Which share of S replaced by Se yields the wanted formation energy for SiS2 (I-42d)

Task: find the share of S replaced by Se at which the formation energy of SiS2 (I-42d) reaches -0.476 eV/atom, within 0.010 eV/atom. Calculations with PBE in VASP 6.6.1 answer this. At 0, 25, 50, 75 and 100 % a run is possible, and at no other setting.

Starting at 100 % yields -0.423 eV/atom.

Already at an end of the range, the first run gave a value that is too high. That leaves settings on one side only. Next is 75 %, which gives -0.470 eV/atom.

That is within the tolerance of the target, so the search ends.